**Target volume per atom for Fe3Co5B4 (Amm2): search over strain along [010] under uniaxial stress**

The aim is to find the strain along [010] under uniaxial stress at which the volume per atom of Fe3Co5B4 (Amm2) reaches 8.88 Å³, within 0.01 Å³. This is determined by calculations with PBE in VASP. Calculations are available only at the following settings: 0, +1, +2 and +3 %.

At 0 %, the first run yields 8.82 Å³. It is known that stretching a crystal usually gives it more volume. As the value was too low, the search moved to +2 %, and the result was 8.88 Å³. This lies within the tolerance of the target value, and the search ends here.